Which of 9 crystals of space group P4/mmm has a shear modulus of 67 GPa, within 3 GPa? We calculate the shear modulus one candidate at a time with MACE-MPA-0 in MACE 0.3.16. Earlier calculations provide the following mean nearest-neighbour distances for the candidates.

```
candidate   mean nearest-neighbour distance (Å)
FeCoNi5Pd                                 2.506
GaCo4Ru3                                  2.571
BaZrAl2O6                                 2.020
Mn2ZnAl                                   2.614
Fe5Co4Pt                                  2.490
Fe4Co3Ni                                  2.467
CuIr                                      2.658
Ca2GaAuO4                                 2.197
Na2LiTlTe3                                3.084
```

Earlier results for crystals of space group P4/mmm show that those with a larger mean nearest-neighbour distance mostly have a lower shear modulus, which guides our choice among them.

Our first calculation, for Mn2ZnAl, yields 73 GPa. The value is above the target. The next candidate should have a larger mean nearest-neighbour distance. CuIr has 2.658 Å, and it gives 66 GPa. This is the crystal we were after, which completes the search.